The target is an ionisation energy of 2.63 eV ± 0.10 eV. Among 16 films that contain sodium, candidates are calculated one by one using PBE (CP2K). Crystal structures were relaxed beforehand with PBEsol. For each candidate, the band gap is available from earlier calculations and is given in the table below.

| candidate | crystal structure | film | band gap (eV) |
|---|---|---|---|
| Na2TaNbO6(11-20) | R-3 | 11.0 Å | 2.8 |
| NaI(110) | rock salt | 4.5 Å | 3.5 |
| Na4H3F(110) | P4/mmm | 4.7 Å | 3.5 |
| Na3VO4(100) | I-42m | 12.5 Å | 2.3 |
| NaYSO(11-20) | P3m1 | 8.5 Å | 2.8 |
| Na3PTeS3(001) | – | 14 Å, Te at the surface | 1.7 |
| Na3PS3O(001) | – | 14 Å, O at the surface | 2.3 |
| Na3Ag2Cl5(010) | Immm | 11.0 Å | 2.2 |
| Na3PS4(001) | – | 14 Å, S at the surface | 2.4 |
| NaSi2N3(110) | Cmc2_1 | 14.3 Å | 3.2 |
| Na2S(001) | Pnma | 4.2 Å | 1.7 |
| CsK3Na2Br6(11-20) | – | 7 Å, Na at the surface | 3.7 |
| BaNaP(10-10) | P-62m | 6.8 Å | 0.5 |
| RbNaLi2O2(100) | Pmn2_1 | 6.9 Å | 1.5 |
| NaLiAl2O4(010) | C2/m | 4.3 Å | 2.4 |
| NaLiCl2(110) | P4/mmm | 13.4 Å | 5.4 |

The selection is guided by earlier results for films that contain sodium: in these, band gap and ionisation energy mostly increase together.

The first candidate, NaLiAl2O4(010), gives an ionisation energy of 5.00 eV. This is above the target, so the next candidate has a smaller band gap: BaNaP(10-10), with a band gap of 0.5 eV. It gives 2.60 eV. This is the crystal that was sought, and the search ends.